Among 12 crystals that contain tin, one with a band gap of 1.213 eV is wanted, to within 0.050 eV. The band gap is obtained for each candidate in turn with PBEsol, using VASP. For every candidate, the mean atomic mass is known in advance:

\begin{tabular}{lrr}
\hline
candidate & structure & mean atomic mass (u) \\
\hline
Li4GeSn3N4O4 & P1 & 36.0 \\
GaSnPbH & P3m1 & 99.2 \\
Zr3Ge4Sn2C & Imm2 & 81.4 \\
LiSnN & P6\_3mc & 46.6 \\
Hf2Sn2SeS7 & Cm & 74.8 \\
Sr4Ca4Ge3Sn & Pm & 70.6 \\
CdSn2Pb3Te4Se2 & Cmmm & 136.6 \\
Rb2Sn2BrCl5 & Cmmm & 66.6 \\
CoCuSn8 & C222 & 107.2 \\
SiSn2PbO8 & I-4m2 & 50.1 \\
Mg3ZnSn2O8 & R-3m & 36.0 \\
Cd3Au9SnPb2 & R3 & 176.2 \\
\hline
\end{tabular}

The choice is guided by earlier results for crystals that contain tin: within that group, those with a higher mean atomic mass mostly show a smaller band gap.

For Zr3Ge4Sn2C, the first candidate, the band gap comes out at 0.000 eV. That falls short, so the next candidate is Mg3ZnSn2O8, with a lower mean atomic mass of 36.0 u. The calculation gives 1.211 eV. The search therefore ends here, after two runs, with this crystal as the answer.